The aim of this search is to find which of 14 crystals that contain thallium has a minimum direct gap of 1.266 eV, within 0.100 eV. The minimum direct gap is calculated with LDA in GPAW for one candidate at a time. All structures entering these calculations had previously been relaxed with PBEsol. The known values of the mean atomic mass for the candidates are collected in the following table.

```
candidate          structure  mean atomic mass (u)
CsTlICl                 P4mm                124.91
TlAg2I3                 Cmcm                133.47
Tl3AsSe3                 R3m                132.14
KTlO                    C2/m                 86.49
Tl2SnF6                P-3m1                 71.27
Tl2SnSe3                 P-1                127.40
InTl2Cl3                Cmmm                104.99
InTl2Br3                Cmmm                127.22
NbTl3Se2S2              Fmm2                116.01
Tl2SnAs2S6               P-3                 79.06
AlTlO2                 Fd-3m                 65.84
RbMg2TlF6             P4/mmm                 45.24
Tl3SbSe3                 R3m                138.83
TlPbBr3     cubic perovskite                130.26
```

For crystals that contain thallium, it is known from earlier results that the mean atomic mass and the minimum direct gap mostly move in opposite directions: those with a higher mean atomic mass tend to have a smaller minimum direct gap. This served as a guide in choosing.

Starting with AlTlO2, the calculated minimum direct gap is 2.355 eV.

Since the result lies above the target, the next candidate should have a higher mean atomic mass. This is KTlO, with 86.49 u, and its calculation gives 1.675 eV.

A linear estimate from the two most recent results places the target near a mean atomic mass of 98.91 u. Among the crystals left, InTl2Cl3, with 104.99 u, is closest and yields 1.263 eV.

The result agrees with the target of 1.266 eV within the tolerance, and the search among the crystals ends here.